We looked for the biaxial strain in the (111) plane at which the volume per atom of BN (zinc blende) comes to 5.971 Å³, allowing a tolerance of 0.009 Å³. Each run used SevenNet-0 in SevenNet. Calculations are available only at the following settings: -1, -0.5, 0, +0.5 and +1 %.

The first run, at 0 %, gives 5.927 Å³. The value so far is too low. Since stretching a crystal usually gives it more volume, the next setting to try is +0.5 %, which gives 5.974 Å³. That meets the target within the tolerance, which ends the search after two runs. An interpolation between the runs puts the point where the value equals 5.971 Å³ at about +0.468 %.